# Tuning the in-plane stress of In7Te10 (R32) through the biaxial strain in the (11-20) plane

The aim of this part of the work was to locate the biaxial strain in the (11-20) plane for which the in-plane stress of In7Te10 (R32) equals -0.711 GPa within a tolerance of 0.100 GPa. The calculations were carried out with PBEsol in the unnamed plane-wave code. Since runs are possible only at -2.4, -1.2, +1.2 and +2.4 %, the answer is restricted to these values.

The first calculation, at -2.4 %, gives -1.036 GPa.

It is known that more stretching needs more tensile stress. As the current result was too low, this pointed to -1.2 % as the next setting, and the run there gave -0.489 GPa. The target of -0.711 GPa falls between the results obtained at -2.4 % and -1.2 %, which are neighbours among the available settings. Neither result is within the tolerance, however, and the search therefore found no setting. The closest is -1.2 %, which gave -0.489 GPa, while linear interpolation puts the crossing at about -1.7 %.